**Matching a target mean nearest-neighbour distance among crystals that contain tungsten**

The mean nearest-neighbour distance of 9 crystals that contain tungsten is not yet known. One with 2.21 Å, within 0.03 Å, is wanted. They are calculated one at a time with PET-OMat-S in UPET.

Known beforehand is the mean atomic mass of every candidate:

| candidate | mean atomic mass (u) |
|---|---|
| AlRhRuW (P4mm) | 103.7 |
| TiNi4W (C2/m) | 77.7 |
| Ti4CrWN6 (C2/m) | 42.6 |
| MgHgW2O8 (P2) | 60.0 |
| W2MoO9 (P-3m1) | 50.6 |
| Mg2CrWO8 (Amm2) | 34.4 |
| TiNi3Cu3W (Pmm2) | 74.8 |
| CoCuW2 (P4/mmm) | 122.5 |
| Cr2WMoN4 (Cm) | 55.0 |

Earlier results on crystals that contain tungsten give a trend. Where the mean atomic mass is higher, the mean nearest-neighbour distance is mostly larger. The choice of candidate follows it.

1. First comes CoCuW2, with a mean nearest-neighbour distance of 2.65 Å.
2. That is too high. The next candidate has a lower mean atomic mass. It is TiNi3Cu3W, at 74.8 u, and it gives 2.52 Å.
3. The result lies above the target. Next is W2MoO9, with a lower mean atomic mass of 50.6 u. It gives 1.92 Å.
4. By a straight line through the last two results, the target lies near a mean atomic mass of 62.3 u. MgHgW2O8 comes closest among the rest (60.0 u) and gives 1.94 Å.

The expected range for the mean atomic mass is 60.0 u to 74.8 u. It follows from the results so far and the rule that guided the search. No untried candidate lies inside it. The closest result was MgHgW2O8's, at 1.94 Å. The search ends here.